Which biaxial strain in the (0001) plane brings the band gap of Ga4TeSeS2 (P3m1) to its target value

We have been determining, by calculation with PBE+D3(BJ) in VASP 6.6.1, which biaxial strain in the (0001) plane gives Ga4TeSeS2 (P3m1) a band gap of 0.381 eV to within 0.004 eV. Only the settings -1.6, -0.8, 0, +0.8 and +1.6 % were available for runs, and no values between them have been computed.

A first run at 0 % yielded 0.372 eV.

As the value fell short of the target and one point could not show the way, we added a run at -0.8 %, which returned 0.358 eV.

The last two runs, joined by a straight line, point to about +0.51 %. At +0.8 %, the nearest setting we could use, the calculation gave 0.382 eV.

This lies within the tolerance, so the search ended here after three runs.